Target: a lattice parameter a of 5.848 Å for RuSe2 (Pa-3), within 0.003 Å, set by pressure. Runs use PBEsol in Quantum ESPRESSO. The accessible settings are limited to 0, 1.5, 3, 4.5 and 6 GPa.

At 0 GPa, the first result is 5.914 Å.
So far the value is too high, and pressure usually shortens the lattice parameters. This points to 1.5 GPa, which gives 5.896 Å.
A linear estimate from the last two runs puts the target near 5.5 GPa. The closest setting available is 6 GPa, which gives 5.847 Å.
This meets the target within the tolerance, and no further runs are needed.